Suppose we need the change in volume per atom of Ba2FeMoSe6 (I4/m) to be −10.370 %, within 0.300 %. We find the pressure that achieves this by calculating with MACE-MPA-0 in MACE at one setting after another. Runs were not possible at arbitrary settings. We could use 1.5, 3, 4.5 and 6 GPa and no others.

Our first calculation is at 3 GPa. The result is −5.893 %.

The result lies above the target, but from a single run the right direction is unknown. A run at 4.5 GPa gives −8.170 %.

The last two runs define a straight line, and it meets the target at about 5.9 GPa. Since 6 GPa is the nearest setting we can use, we run there and find −10.212 %.

That is close enough to the target of −10.370 %, and no further runs were needed. In total the search took three runs.